**Finding the pressure that gives TaNbC2 (P-6m2) a wanted lattice parameter c**

Question: at what pressure is the lattice parameter c of TaNbC2 (P-6m2) equal to 4.3182 Å, within 0.0040 Å? Method: PBEsol calculations with VASP. The choice is limited to 0, 5, 10 and 20 GPa, the only settings at which runs can be made.

The search begins at 10 GPa, which gives 4.3544 Å.

So far the result is too high. We know that pressure usually shortens the lattice parameters, so we move to 20 GPa and get 4.3169 Å.

4.3169 Å at 20 GPa meets the target. In total we needed two runs.

Between the runs, exactly 4.3182 Å would lie at about 19.65 GPa, by interpolation.